Question: at what biaxial strain in the (001) plane does the density of Sc2GaInN4 (I4/mmm) reach 6.05 g/cm³, within 0.02 g/cm³? I answered this with PBE calculations in Quantum ESPRESSO 7.5. Only -1.5, 0, +1.5 and +3 % can be run, and nothing in between.

A first run at 0 % yields 5.96 g/cm³.

The last value is too low, and stretching a crystal usually lowers its density. The next setting is therefore -1.5 %, with a result of 6.06 g/cm³.

This meets the target within the tolerance. Total: two runs.

The exact value 6.05 g/cm³ lies at about -1.35 %, by interpolation between runs.